Question: which of 10 crystals of three elements has a band gap of 0.872 eV, within 0.200 eV? The band gap is calculated with LDA in ABINIT, one candidate at a time. All structures had been relaxed with PBEsol before these calculations.

Candidates and their known mean atomic mass:

```
candidate	structure	mean atomic mass (u)
LiAlH4	P-43m	6.3
Zr4P4C	I4/mmm	55.6
TaNb2W	Heusler	137.7
NaNO2	Imm2	17.2
AgBiS2	R-3m	95.2
Al3InN4	P3m1	31.5
GaB2N3	Imm2	22.2
Cs5RbCl6	P-3m1	80.2
MgSiP2	I-42d	28.6
ScAlO3	R3c	24.0
```

Earlier results for crystals of three elements show that those with a higher mean atomic mass mostly have a smaller band gap. This guides the choice of candidates. NaNO2 is taken first. Result: 2.284 eV. The result is too high. Zr4P4C, with a higher mean atomic mass of 55.6 u, follows and gives 0.000 eV. A straight line through the last two results puts the target at a mean atomic mass of about 40.9 u. Of the remaining candidates, Al3InN4 comes nearest (31.5 u). It gives 1.487 eV. The closest result was that of Al3InN4, 1.487 eV. By the computed values and the search rule, the wanted mean atomic mass lies between 31.5 u and 55.6 u. The list of untried candidates contains none in this range, and the search ends here without a match.